Task: find the biaxial strain in the (001) plane that brings the minimum direct gap of Al2O3 (C2/m) to 6.461 eV (tolerance 0.030 eV). Method: HSE06@PBE, program: GPAW 26.7.0. The geometries come from an earlier relaxation with PBEsol. Runs can be carried out at -1.6, -0.8, 0, +0.8 and +1.6 % and at no other setting.

At 0 %, the first run yields 6.763 eV. Too high, direction unknown. Second run at −1.6 %: 6.998 eV. Fitting a straight line to the last two runs gives roughly +2.06 %. The closest setting is +1.6 %, where the value is 6.459 eV. The result lies within the tolerance, and the search stops here, after three runs.